Among 11 films with (11-20) faces that contain phosphorus, we seek one with an electron affinity of 4.17 eV to within 0.05 eV, calculating the electron affinity with LDA in SIESTA 5.4.2 for one candidate at a time. The crystal structures had previously been relaxed with PBEsol.

For each candidate, the band gap is already available from earlier calculations and is reported below.

| candidate | crystal structure | film | band gap (eV) |
|---|---|---|---|
| GaBP2(11-20) | P3m1 | 7.0 Å | 0.90 |
| GaAlP2(11-20) | P3m1 | 11.5 Å | 1.42 |
| Ga3In2P5(11-20) | R3m | 7.9 Å | 1.20 |
| Al2AsP(11-20) | R3m | 5.9 Å | 0.23 |
| AlGa4P5(11-20) | R3m | 7.7 Å | 1.12 |
| Al3In2AsP4(11-20) | R3m | 6.0 Å | 0.49 |
| ZnGeAsP(11-20) | R3m | 3.9 Å | 1.14 |
| AlGaSbP(11-20) | P3m1 | 6.1 Å | 0.35 |
| In2AsP(11-20) | R3m | 4.2 Å | 1.65 |
| GaIn2AsP2(11-20) | P3m1 | 6.2 Å | 0.46 |
| Ga4InP5(11-20) | R3m | 3.9 Å | 1.78 |

Among films with (11-20) faces that contain phosphorus, previous calculations show that a larger band gap generally accompanies a smaller electron affinity. The selection is informed by this correlation.

1. The first candidate, ZnGeAsP(11-20), gives an electron affinity of 4.42 eV.
2. Since the result lies above the target, the next candidate should have a larger band gap. The choice is GaAlP2(11-20) (1.42 eV), giving 4.15 eV.

The target is reproduced within the tolerance, and this crystal is accordingly selected.